At which share of S replaced by Se does the bulk modulus of Cu2HgSiS4 (I-42m) come to 62.88 GPa, to within 0.50 GPa? This is answered here by PET-MAD-S 1.6 calculations using UPET 0.3.1. Calculations are available only at the settings 0, 25, 50, 75 and 100 %.

The first run, at 0 %, gives 74.50 GPa. The first run was made at an extreme of the available settings, and the value obtained was too high. Only the settings on one side therefore remain, and 25 % is taken next. It gives 70.11 GPa.

The last two runs, joined by a straight line, put the target at roughly 66 %. The run is made at 75 %, the nearest available setting, and gives 64.23 GPa. The last step went in the right direction but not far enough, so 100 % is tried next. It gives 62.89 GPa. The target of 62.88 GPa is thus reached within the tolerance, and the search ends here.

The following table lists every run mentioned in the preceding text, in the sequence in which the runs were made.

| share replaced (%) | bulk modulus (GPa) |
|---|---|
| 0 | 74.50 |
| 25 | 70.11 |
| 75 | 64.23 |
| 100 | 62.89 |